Target for this series: a mean nearest-neighbour distance of 2.801 Å for In2TeS (Ima2), within 0.002 Å, by adjusting the strain along [100] under uniaxial stress. Calculations are done with r2SCAN in VASP. Only the settings -1, 0, +1 and +2 % were available for the calculations.

The initial run at 0 % returned 2.811 Å.

Given that stretching a crystal usually moves its atoms apart, a value that is too high indicates on which side the next setting should lie. Accordingly, −1 % was chosen and gave 2.800 Å.

The result agrees with the target of 2.801 Å within the tolerance, so no further runs are needed. The search took two runs.

Interpolation between the runs places exactly 2.801 Å near −0.91 %.